For AlRuBi2O6 (R-3), the biaxial strain in the (0001) plane is sought at which the volume per atom comes to 12.06 Å³, with a tolerance of 0.01 Å³. The runs are MACE-MPA-0 calculations performed in MACE. The set of settings at which runs are possible is limited to 0, +0.5, +1 and +1.5 %.

The initial run is made at +1.5 % and yields 12.30 Å³. The current value is too high. It is known that stretching a crystal usually gives it more volume. The search therefore moves to +1 %, which yields 12.22 Å³. A linear estimate from the last two runs gives about 0.00 %. Since 0 % is the nearest available setting, it is used next, yielding 12.07 Å³. This value meets the target of 12.06 Å³ within the tolerance, and no further run is needed.